Among crystals of space group P-42m, one crystal with the wanted volume per atom

The aim is to find, among 13 crystals of space group P-42m, one with a volume per atom of 30.91 Å³ within 0.80 Å³. Candidates are calculated one at a time with r2SCAN in GPAW 26.7.0. Known values of the mean atomic mass for the candidates are as follows.

```
candidate   mean atomic mass (u)
In4SbAsP2                   89.7
CaCdHg6S8                  100.8
Al4SbAsP2                   45.8
Hg4Te2SeS                  146.1
Zr3HfO8                     48.3
Si2Ge5C                     53.9
Al2GaInSb4                  90.7
Na2HgI4                    107.7
YAl2GaN4                    33.6
ZnIn2Se4                    87.3
Al4Bi2SbAs                  90.3
ZnIn2S4                     60.5
Sc2CdSe4                    74.0
```

Among crystals of space group P-42m, a higher mean atomic mass has in earlier results mostly gone with a larger volume per atom. The search makes use of this.

First, In4SbAsP2 is calculated, giving 28.48 Å³. This is too low, so a crystal with a higher mean atomic mass is taken next: Al2GaInSb4, whose mean atomic mass is 90.7 u. It gives 30.49 Å³. This crystal fulfils the requirement. No further candidates are examined.